# Finding the right pressure for a target volume per atom in HfTi2Si3 (Cmmm)

For HfTi2Si3 (Cmmm), I searched for the pressure that sets its volume per atom to 14.336 Å³, within 0.060 Å³, using PBEsol in VASP. I could only run the calculations at 0, 4, 8 and 12 GPa, so the answer has to come from those settings.

I started at 0 GPa and got 15.104 Å³. So far the value was too high. It is well established that pressure lowers the volume per atom, so the next setting to try was 8 GPa, and it gave 14.316 Å³. That result lies within the tolerance, so two runs were all it took.